# Matching a desired volume per atom within crystals of three elements

This search goes through 12 crystals of three elements to find a volume per atom of 10.26 Å³ within 1.00 Å³. The calculations use PET-OMat-S+D3(BJ) in UPET, one candidate at a time. The mean atomic mass of each candidate is already known and is listed below.

```
candidate  structure  mean atomic mass (u)
CoRh2O4       spinel                    47
Li4TiO4         Cmcm                    16
CsK2Sb       Heusler                    83
Zr3Ge3N8          C2                    43
Ga4In3Sb7        R3m                   105
In4Sb3As        Amm2                   112
Hg2SO4          P2/c                    71
CsHgSb      P6_3/mmc                   152
Bi5SbTe9          Cm                   154
Bi2I5Br           Cm                   142
Al2TeSe           Cm                    65
Hg2TeS          P3m1                   140
```

We rely on a trend found in earlier results for crystals of three elements. A higher mean atomic mass there mostly comes with a larger volume per atom. This trend informs which candidate to try. For Al2TeSe, the first candidate, the volume per atom is 27.64 Å³. The value lies above the target. The next choice is Zr3Ge3N8, with a lower mean atomic mass of 43 u. It gives 12.70 Å³. Too high a result calls for a lower mean atomic mass. The candidate Li4TiO4, at 16 u, gives 9.72 Å³. The result agrees with the target of 10.26 Å³ within the tolerance. This crystal is the one looked for.